# Selection by effective hole mass among crystals that contain aluminium

PBEsol+D3 calculations in GPAW are used to identify, among 11 crystals that contain aluminium, a crystal whose effective hole mass equals 0.189 mₑ within 0.010 mₑ. One candidate is calculated at a time. The crystal structures had been relaxed beforehand with r2SCAN.

Earlier calculations provide the band gap of every candidate, and these values are collected below.

| candidate | structure | band gap (eV) |
|---|---|---|
| AlGa2As3 | Cm | 0.774 |
| Al3InP4 | P-4m2 | 1.428 |
| Al3GaSb2AsP | Pm | 0.759 |
| Al2GaCd3As3Se3 | Cm | 0.727 |
| Al3GaSb3P | Pm | 0.378 |
| AlGa2P3 | Cm | 1.473 |
| AlAgSeS | I2_12_12_1 | 1.432 |
| AlGa2N3 | Imm2 | 2.532 |
| Al3GaSbAs2P | Pm | 0.442 |
| Al2CdTe4 | I-4 | 1.623 |
| Al3BAsP3 | Pmm2 | 0.776 |

In previous results for crystals that contain aluminium, the band gap and the effective hole mass tend to rise together, so a larger band gap is taken to indicate a larger effective hole mass when candidates are selected. The search begins with Al2CdTe4, for which an effective hole mass of 0.323 mₑ is calculated. Since this result is too high, a crystal with a smaller band gap is selected next: Al3InP4, with 1.428 eV, which gives 0.307 mₑ. A smaller band gap is sought next because the value is too high, and Al3BAsP3, with a band gap of 0.776 eV, gives 0.309 mₑ. Contrary to expectation, the result for Al3BAsP3 departs further from the target. The band gap thus provides only a partial guide, and the search goes on. A smaller band gap is sought next because the value is too high, and Al3GaSbAs2P, with a band gap of 0.442 eV, gives 0.248 mₑ. The result lies above the target, and the next candidate is therefore Al3GaSb3P, whose band gap is smaller at 0.378 eV. A value of 0.196 mₑ is obtained. This crystal is therefore the one sought, and the search was ended after five runs.